Here it is shown how the pressure can be found at which the volume per atom of HgTe (zinc blende) equals 31.5 Å³ to within 0.1 Å³. Each run is a calculation with SCAN in GPAW. For this question, the settings at which runs can be carried out are 0, 1, 2 and 4 GPa, and no others.

At 0 GPa, the first run gives 34.1 Å³. So far the result is too high. It is known that pressure lowers the volume per atom. Accordingly, 2 GPa is tried next, and 32.6 Å³ is obtained.

The next setting is found with a straight line through the last two runs, which meets the target at about 3.5 GPa. At 4 GPa, the nearest setting available, a value of 31.5 Å³ is obtained. This is within the tolerance, so the search is complete.